The search covers 12 crystals that contain niobium for a formation energy of -1.1674 eV/atom, within 0.0500 eV/atom. Each candidate is run separately with PW91 in GPAW 26.7.0. Each candidate's volume per atom, taken from earlier calculations:

```
candidate          volume per atom (Å³)
TiTa2NbSi8 (Pmm2)                 15.04
TaNbN2 (Imm2)                     10.91
NbN (WC type)                     10.87
NbIrRu2 (Heusler)                 15.20
TaNbSb2 (Imm2)                    21.38
NbP4 (P4/mmm)                     16.85
LiNbO3 (R-3)                      11.40
NbC (P6_3/mmc)                    13.15
TaNbCo6 (P-6m2)                   12.02
NbW2C3 (P-6m2)                    12.44
TiNbC2 (P4/mmm)                   10.74
NbSiC2 (P6_3mc)                   12.43
```

Earlier results for crystals that contain niobium show that a larger volume per atom mostly goes with a higher formation energy, which guides the choice.

Starting with NbC, the calculated formation energy is -0.5104 eV/atom. This is too high. The next candidate should have a smaller volume per atom. NbN, at 10.87 Å³, gives -1.2041 eV/atom. This is the crystal that was wanted, and the search ends.